We search 10 crystals of three elements for one with a minimum direct gap of 2.122 eV (to within 0.100 eV), calculating candidates one by one with r2SCAN+D3(BJ) in VASP. All structures had been relaxed with PBEsol before these calculations.

The candidates and their known mean atomic mass are as follows.

```json
[
  {"candidate": "KSbO3 (R-3)", "mean atomic mass (u)": 42},
  {"candidate": "In3AsP2 (P3m1)", "mean atomic mass (u)": 80},
  {"candidate": "AlGa4As5 (I-4)", "mean atomic mass (u)": 68},
  {"candidate": "AlInP2 (Pmc2_1)", "mean atomic mass (u)": 51},
  {"candidate": "Li2AgCl3 (Immm)", "mean atomic mass (u)": 38},
  {"candidate": "Ba2PbP2 (Cmc2_1)", "mean atomic mass (u)": 109},
  {"candidate": "Mg3HgSe4 (Pm)", "mean atomic mass (u)": 74},
  {"candidate": "GaInP2 (P-4m2)", "mean atomic mass (u)": 62},
  {"candidate": "Zn5TeS4 (I-4m2)", "mean atomic mass (u)": 58},
  {"candidate": "Al5As3P2 (Cm)", "mean atomic mass (u)": 42}
]
```

Since earlier results for crystals of three elements mostly pair a higher mean atomic mass with a smaller minimum direct gap, we choose candidates accordingly.

1. Our first calculation, for Mg3HgSe4, yields 1.681 eV.
2. The value is too low, and GaInP2, having a lower mean atomic mass of 62 u, is therefore examined. It gives 1.422 eV.
3. The result for GaInP2 breaks the rule of thumb, a reminder that the mean atomic mass is not the only factor. The search continues. Since the value falls short, we try AlInP2, whose mean atomic mass is lower at 51 u. It gives 2.097 eV.

With this result the crystal meets the target of 2.122 eV, and we stop after three runs.